The question here is which biaxial strain in the (001) plane gives Hf2TiNiSi8 (Pm) a density of 6.212 g/cm³, within 0.010 g/cm³. We calculate the density with PBEsol, using VASP. Our runs are limited to the settings 0, +1.5, +3 and +4.5 %.

The search starts at 0 %, where the result is 6.400 g/cm³. The current value is too high, and stretching a crystal usually lowers its density. The next setting is therefore +3 %. It returns 6.219 g/cm³. Since the value is within the tolerance, the search ends.